# A wanted surface energy among films that contain indium

Task: among 13 films that contain indium, find one with a surface energy of 1.666 J/m², within 0.050 J/m². I compute one candidate at a time, using PET-OMat-S+D3(BJ) in UPET. From previous calculations, the candidates have the following mean nearest-neighbour distances:

| candidate | crystal structure | film | mean nearest-neighbour distance (Å) |
|---|---|---|---|
| In4SbAs3(11-20) | P3m1 | 8.9 Å | 2.6647 |
| Lu2In3N5(010) | Immm | 9.5 Å | 2.3040 |
| InSb(11-20) | wurtzite | 9.2 Å | 2.8374 |
| Y2Sc2InN5(100) | C2/m | 4.7 Å | 2.1079 |
| InAs(001) | Pa-3 | 11.1 Å | 2.6181 |
| AlGa2In2P5(11-20) | R3m | 6.0 Å | 2.4015 |
| GaInBiAs(11-20) | R3m | 6.7 Å | 2.5870 |
| AlInAsP(010) | Pm | 10.2 Å | 2.4325 |
| Sc2Al3InN6(10-10) | P31m | 14.8 Å | 1.9245 |
| Ga4InSbAs4(11-20) | R3m | 6.2 Å | 2.5022 |
| InCuSe2(110) | I-42d | 8.3 Å | 2.4211 |
| CuInS2(110) | I-42d | 5.8 Å | 2.2897 |
| GaInN2(010) | Pmc2_1 | 17.7 Å | 1.9983 |

I rely on a trend seen in earlier results for films that contain indium: a larger mean nearest-neighbour distance usually means a lower surface energy.

I start with InAs(001). Its surface energy comes out at 0.604 J/m². Too low a result was obtained, and the next candidate, CuInS2(110), was picked for its smaller mean nearest-neighbour distance of 2.2897 Å. Its result is 0.668 J/m². That is below the target. Next is Sc2Al3InN6(10-10), with a smaller mean nearest-neighbour distance of 1.9245 Å. Result: 1.655 J/m². That is the crystal sought. I needed three runs to find it.